Target volume per atom for Ni4Si3Ge (R3) and the biaxial strain in the (0001) plane that yields it

Search for Ni4Si3Ge (R3): at what biaxial strain in the (0001) plane is the volume per atom equal to 11.85 Å³, within 0.02 Å³? Each run is a PBE calculation in VASP 6.6.1. Runs are available only at -3.6, -2.4, -1.2 and 0 %.

Run 1 at 0 % gives 11.98 Å³.

The value so far is too high. Since stretching a crystal usually gives it more volume, the next setting is -1.2 %. It gives 11.85 Å³. This is within the tolerance. The search ends.